# Adjusting uniaxial strain along x to reach a specified band gap in ZnS (wurtzite)

At which uniaxial strain along x does the band gap of ZnS (wurtzite) reach 1.94 eV, within 0.01 eV? Calculations with PBE in the unnamed plane-wave code are used to find it. Only the settings 0, +1.4, +2.68 and +4.01 % are available for runs.

Run 1, at +1.4 %: 2.01 eV.

The value is too high, and a single point gives no direction. A second run at +2.68 % gives 1.94 eV.

This matches the target within tolerance. Two runs in total.